At what pressure does the Fermi velocity of TiCu (P4/nmm) come to 3.84 ×10⁵ m/s, within 0.01 ×10⁵ m/s? To find out, calculations were run with PBE in VASP. Calculations are available only at the settings 0, 1.5, 3 and 6 GPa.

The search begins at 0 GPa, where the result is 3.79 ×10⁵ m/s.

The result of the first run, made at an end of the range, is too low. Only settings on one side are left, and 1.5 GPa comes next, giving 3.83 ×10⁵ m/s.

Since this value is within the tolerance of the target value, no further runs are needed.